At which biaxial strain in the (001) plane does the strain normal to the plane of ZrHfO4 (I4_1/a) come to 0.197 %, within 0.040 %? This was determined from r2SCAN calculations in VASP. Runs can only be performed at the following settings: -1, -0.5, +0.5 and +1 %.

Starting at −1 %, the result is 0.449 %. The value so far is too high. Since a crystal that is stretched in a plane usually gets thinner across it, the next run uses +0.5 %, which gives −0.203 %. A linear estimate from the last two runs puts the target at about −0.42 %. The closest setting available, −0.5 %, was used and gives 0.222 %. This falls within the tolerance, so the search is complete after three runs.